**A wanted maximum zone-centre phonon frequency without LO shift among crystals of space group R-3c**

The aim is to find, among 12 crystals of space group R-3c, one with a maximum zone-centre phonon frequency without LO shift of 1428.07 cm⁻¹, to within 40.00 cm⁻¹. Candidates are calculated one after another with PBEsol, using Quantum ESPRESSO.

For every candidate the mean atomic mass is known in advance. It is given in the table below.

| candidate | mean atomic mass (u) |
|---|---|
| AlH3 | 7.50 |
| AgNO3 | 33.97 |
| YAlO3 | 32.78 |
| BaCO3 | 39.47 |
| In2O3 | 55.53 |
| Ca4PdS6 | 41.74 |
| CaSiO3 | 23.23 |
| CrBO3 | 22.16 |
| Ca4PdSe6 | 67.32 |
| AlF3 | 20.99 |
| LiNO3 | 13.79 |
| LaGaO3 | 51.33 |

The choice is guided by a trend seen earlier for crystals of space group R-3c. Those with a higher mean atomic mass mostly show a lower maximum zone-centre phonon frequency without LO shift.

The first candidate is CrBO3, with a maximum zone-centre phonon frequency without LO shift of 1244.33 cm⁻¹. Below the target. Next is LiNO3, with a mean atomic mass of 13.79 u, which is lower. The calculation gives 1390.46 cm⁻¹. That matches the target 1428.07 cm⁻¹ within the tolerance, and the search ends after two runs.